At what biaxial strain in the (001) plane does the volume per atom of Sr2ZrHfO6 (I4/m) come to 13.417 Å³, within 0.020 Å³? To answer this, we ran calculations with LDA in SIESTA at a sequence of settings. Only the settings -0.8, 0, +0.8 and +1.6 % were available for runs, and no values between them have been computed.

At −0.8 %, the first calculation returned 13.098 Å³.

Since stretching a crystal usually gives it more volume, and the value found so far was too low, the search shifted to 0 %, where the result was 13.255 Å³.

A linear estimate from the latest two points places the target at roughly +0.83 %, and the run at the nearest setting, +0.8 %, returned 13.414 Å³.

This lies within the tolerance, so the search ended here after three runs.